Calculations with PET-MAD-S 1.6 in UPET were used to find the biaxial strain in the (001) plane that brings the density of Si3Sn9O16 (C222) to 6.112 g/cm³ within 0.030 g/cm³. Calculations are available only at -3, -1.5, 0, +1.5 and +3 %.

At +1.5 %, the first calculation yields 5.674 g/cm³. Because stretching a crystal usually lowers its density and the present value is too low, setting 0 % was taken next. It gave 5.821 g/cm³. Drawing a straight line through the last two points places the target at about -3.0 %. The run at -3 %, the nearest available setting, gives 6.122 g/cm³. The result at -3 %, 6.122 g/cm³, lies within the tolerance, so the search ends after three runs.